# The volume per atom of crystals that contain indium: a screening study

We search 12 crystals that contain indium for a crystal whose volume per atom is 25.1 Å³ to within 0.7 Å³. Each candidate is calculated separately with MACE-MPA-0, using MACE. For all candidates, the mean atomic mass is known in advance:

| candidate | structure | mean atomic mass (u) |
|---|---|---|
| InB4Sb4As | R3m | 72.00 |
| GaInC3N6 | R3c | 27.69 |
| ScInCu2S4 | P222_1 | 51.89 |
| InS | I4/mmm | 73.44 |
| Li4GaIn2As | C2/m | 50.26 |
| InBPN | Pmc2_1 | 42.65 |
| Al4GaInN6 | Cm | 31.38 |
| In4As2PN | R3m | 81.76 |
| AlIn3Cu4O8 | P2/m | 47.10 |
| InPb | I-4m2 | 161.01 |
| In2Ge2O7 | Fd-3m | 44.26 |
| GaInAsN | R3m | 68.37 |

For crystals that contain indium, earlier results suggest that the volume per atom is mostly larger where the mean atomic mass is higher. We use this as a guide.

Starting with InBPN, we obtain 14.5 Å³. Because the last result is too low, the next choice is In4As2PN, a crystal with a higher mean atomic mass (81.76 u). It gives 25.1 Å³. That is within the tolerance, so the search ends with this crystal.